The shear strain between [0001] and [1-100] at which WMoN2 (P-3m1) has the wanted Fermi velocity

I looked for the shear strain between [0001] and [1-100] at which the Fermi velocity of WMoN2 (P-3m1) hits 7.12 ×10⁵ m/s (tolerance 0.01 ×10⁵ m/s), using PBE in VASP. Runs are only available at 0, +1.5, +3 and +4.5 %.

At 0 % the result is 7.20 ×10⁵ m/s.

The value from the first run, at the edge of the available settings, is too high. That leaves one direction only, and +1.5 % gives 7.18 ×10⁵ m/s.

Not far enough yet. Going further, to +4.5 %, gives 7.02 ×10⁵ m/s.

Drawing a straight line through the last two results gives about +2.6 %. At +3 %, the closest setting, the result is 7.12 ×10⁵ m/s.

That meets the target of 7.12 ×10⁵ m/s within the tolerance, so no further runs are needed.